# Choosing from crystals that contain germanium by minimum direct gap

Among 15 crystals that contain germanium, the aim is one with a minimum direct gap of 1.512 eV, within 0.200 eV. Candidates are calculated one after another with LDA in GPAW 26.7.0.

The volume per atom for each candidate, from earlier calculations:

<table>
<tr><th>candidate</th><th>structure</th><th>volume per atom (Å³)</th></tr>
<tr><td>Ba2HfGeO6</td><td>P4/mmm</td><td>12.916</td></tr>
<tr><td>SiGePb2O8</td><td>C2/m</td><td>10.912</td></tr>
<tr><td>Ge3TeSeS</td><td>P3m1</td><td>21.654</td></tr>
<tr><td>TiPtGe</td><td>half-Heusler</td><td>16.875</td></tr>
<tr><td>SiGe4</td><td>C2/m</td><td>21.735</td></tr>
<tr><td>SiGe</td><td>Pmm2</td><td>20.940</td></tr>
<tr><td>TiGeSn2O8</td><td>Cmm2</td><td>10.697</td></tr>
<tr><td>MgGeO3</td><td>P4mm</td><td>10.977</td></tr>
<tr><td>KGe3P3</td><td>Pmc2_1</td><td>23.919</td></tr>
<tr><td>LiGeBO4</td><td>I-4</td><td>9.789</td></tr>
<tr><td>GeC</td><td>R-3m</td><td>12.062</td></tr>
<tr><td>GeSiC2</td><td>P-6m2</td><td>14.261</td></tr>
<tr><td>GeO2</td><td>P3_121</td><td>12.910</td></tr>
<tr><td>Hf3GeO8</td><td>P-43m</td><td>10.298</td></tr>
<tr><td>HfGe2SnO8</td><td>Cmm2</td><td>10.581</td></tr>
</table>

Among crystals that contain germanium, a larger volume per atom has mostly gone with a smaller minimum direct gap in earlier results. That guided the choice here. The first candidate is GeC, with a minimum direct gap of 1.794 eV. The value is too high, so a larger volume per atom is needed. Ba2HfGeO6, at 12.916 Å³, gives 1.992 eV. Against the rule of thumb, Ba2HfGeO6 moved the value away from the target. The volume per atom evidently does not decide alone. I continued from there. Since the value is too high, the next choice is TiPtGe, whose volume per atom is larger at 16.875 Å³. The result is 1.811 eV. The last two results give a linear estimate of about 23.415 Å³ for the volume per atom. Among the remaining candidates, KGe3P3 is nearest at 23.919 Å³. It gives 1.327 eV. This is the crystal I was looking for, so the search ends here.